Calculations with PBEsol in the unnamed plane-wave code were used to find the pressure that brings the minimum direct gap of Mg3ZnO4 (P4/mmm) to 4.0 eV within 0.1 eV. Calculations are available only at 0, 5, 10 and 20 GPa.

The first run, at 0 GPa, gives 3.5 eV. An end setting was used first and its value is too low. Only one side is left to search, and 10 GPa comes next, with 4.0 eV. This meets the target within the tolerance, so the search terminates.